# Picking one of the crystals that contain sulfur by its transverse speed of sound

This page tracks a search through 10 crystals that contain sulfur for a transverse speed of sound of 1.805 km/s within 0.040 km/s, with each candidate calculated separately in the unnamed plane-wave code at the PBEsol level. Earlier calculations already give the volume per atom of each candidate, as listed in the table below.

```
candidate            volume per atom (Å³)
ThRbCuS3 (Cmcm)                     25.46
MgCd2Hg3S6 (Cm)                     24.64
ZrHfS4 (P2_1/m)                     19.48
MgAg2GeSe2S2 (Fmm2)                 23.47
ZnCu2PbSe2S2 (Fmm2)                 21.73
Mg2Cd2Te3S (Cm)                     30.76
CuGeAsS (R3m)                       19.72
Sn3PbSeS3 (Imma)                    24.85
Ta2SeSN2 (P4mm)                     13.11
MgZn4S5 (I-4m2)                     19.84
```

Among crystals that contain sulfur, a larger volume per atom has mostly gone together with a lower transverse speed of sound in earlier results. We use this to choose the next candidate.

The search begins with Ta2SeSN2, at 2.434 km/s. Because the result is too high, we choose MgZn4S5 next, whose volume per atom of 19.84 Å³ is larger. Its value is 2.820 km/s. With MgZn4S5 the value moved the wrong way, so factors other than the volume per atom must play a part. The search goes on. Because the result is too high, we choose Mg2Cd2Te3S next, whose volume per atom of 30.76 Å³ is larger. Its value is 1.728 km/s. Below target. A candidate with a smaller volume per atom is taken: ThRbCuS3, volume per atom = 25.46 Å³, giving 1.843 km/s. This is the crystal we were looking for, so the search ends here, after four runs.